The question is at which pressure the mean nearest-neighbour distance of HfSnO4 (I4_1/a) reaches 1.995 Å, within 0.001 Å. Calculations with r2SCAN in VASP answer it. Calculations are available only at 0, 4, 8 and 12 GPa, so the answer must be chosen from these settings.

At 0 GPa, the starting point, the result is 2.006 Å. Because pressure usually brings the atoms closer together, a value that is too high calls for a move to 8 GPa. That setting gives 1.995 Å. The target of 1.995 Å is thereby reached within the tolerance, after two runs in total.